Which of 14 crystals that contain cobalt has a longitudinal speed of sound of 4.8 km/s, within 0.1 km/s? We calculate longitudinal speed of sound for one candidate at a time, at the PBEsol level with the unnamed plane-wave code. The table below lists the known mean atomic mass of every candidate.

```
candidate   structure  mean atomic mass (u)
TiAlCo2        P4/mmm                 48.18
FeCo8Ni3        P-31m                 58.62
Ga2CoNi          P4mm                 64.27
Fe3Co5         I4/mmm                 57.78
Al4CoIr2         R-3m                 78.76
Fe2CoPt5       I4/mmm                143.25
AlCo2Mo        P4/mmm                 60.20
TaCo2Mo          Cmmm                 98.69
TaCo2Rh        P4/mmm                100.43
Al5CoRu4       P4/mmm                 59.81
MnCo2Sb       Heusler                 73.64
Al4Co2AgRu     I4/mmm                 54.34
Al3CoAg          P3m1                 49.55
Al2CoAg        P4/mmm                 55.19
```

Among crystals that contain cobalt, a higher mean atomic mass has mostly gone with a lower longitudinal speed of sound in earlier results. The choice of candidates follows this trend.

1. Starting with Fe3Co5 yields 5.9 km/s.
2. A higher mean atomic mass is needed, and TaCo2Rh (100.43 u) is calculated next, returning 6.0 km/s.
3. Against expectation, TaCo2Rh moves the result away from the target, so more than mean atomic mass is at work. The search proceeds. Since the value is too high, Fe2CoPt5 is tried next, having a higher mean atomic mass of 143.25 u. It yields 4.8 km/s.

The result matches the target of 4.8 km/s, so this crystal is the one sought.